Which of 15 crystals that contain phosphorus has a maximum zone-centre phonon frequency without LO shift of 1100.8 cm⁻¹, within 30.0 cm⁻¹? The maximum zone-centre phonon frequency without LO shift is calculated with PBE in VASP 6.6.1, one candidate at a time. For each candidate, the volume per atom is known from earlier calculations. The table shows these values.

| candidate | volume per atom (Å³) |
|---|---|
| Pd8PI (P-4) | 16.57 |
| SiPN3 (Amm2) | 11.02 |
| AlBPN (P3m1) | 11.62 |
| In2SbP (R-3m) | 25.06 |
| TaNbAsP (Pc) | 16.80 |
| MgSiP2 (P3m1) | 21.71 |
| Li2ZnCdP2 (P-4m2) | 17.49 |
| Al2InP3 (Pmm2) | 22.53 |
| K2Ge2SbP (P3m1) | 29.54 |
| K3P (P6_3/mmc) | 36.16 |
| BaPbPI (Pmm2) | 49.07 |
| Al3SbAsP (Imm2) | 24.64 |
| BaSrMg4P4 (P-3m1) | 24.39 |
| LiPSe2 (P4/mmm) | 18.27 |
| In2SbP (P3m1) | 31.29 |

The choice is guided by earlier results. For crystals that contain phosphorus, a larger volume per atom mostly means a lower maximum zone-centre phonon frequency without LO shift. For the first candidate, Pd8PI, the maximum zone-centre phonon frequency without LO shift is 313.4 cm⁻¹. Since the result is too low, the next choice is SiPN3, with a smaller volume per atom of 11.02 Å³. The calculation gives 1105.2 cm⁻¹. The result matches the target within the tolerance. The search ends with this crystal after two runs.